# Matching a required defect formation energy within a set of point defects in crystals that contain nitrogen

The aim is to find, among 11 point defects in crystals that contain nitrogen, one with a defect formation energy of 3.476 eV to within 0.400 eV. I compute the defect formation energy for one candidate at a time using MACE-MPA-0 in MACE.

The table gives the outward shift of the neighbours of every candidate, as obtained in earlier calculations.

```
candidate   crystal structure                                                defect  mean outward shift of neighbours (Å)
TaNbCN                    R3m                           C vacancy, cell of 27 atoms                                   0.0
TaWMoN3                Pmn2_1                          Ta vacancy, cell of 23 atoms                                   0.0
ScAlInN3                 P3m1   N vacancy (next to 3 Al and 3 Sc), cell of 23 atoms                                   0.1
Sn3N4                   Fd-3m            Sn vacancy (6-fold site), cell of 27 atoms                                   0.1
ScAlB2N4                   Pm                          Al vacancy, cell of 31 atoms                                   0.3
AlGa5As2N4               P3m1  As vacancy (next to 3 Al and 1 Ga), cell of 35 atoms                                  -0.2
Zn2SiGeN4                  Pc                          Si vacancy, cell of 31 atoms                                   0.2
Si5CN8                    I-4            Si vacancy (site 2 of 2), cell of 55 atoms                                   0.0
TiSiN2O                  P2_1                          Ti vacancy, cell of 29 atoms                                   0.3
TiNbCN                    R3m                          Nb vacancy, cell of 27 atoms                                   0.0
YBe2BrN2                P-6m2                           Y vacancy, cell of 23 atoms                                   0.0
```

In earlier results for point defects in crystals that contain nitrogen, candidates with a larger outward shift of the neighbours mostly showed a higher defect formation energy. I choose the next candidate accordingly.

I start with the C vacancy in TaNbCN, whose defect formation energy comes out as 0.683 eV. The value lies below the target, so I select the N vacancy in ScAlInN3, with a larger outward shift of the neighbours of 0.1 Å. I find 3.706 eV. The value agrees with 3.476 eV within the tolerance, so this crystal is the answer to the search.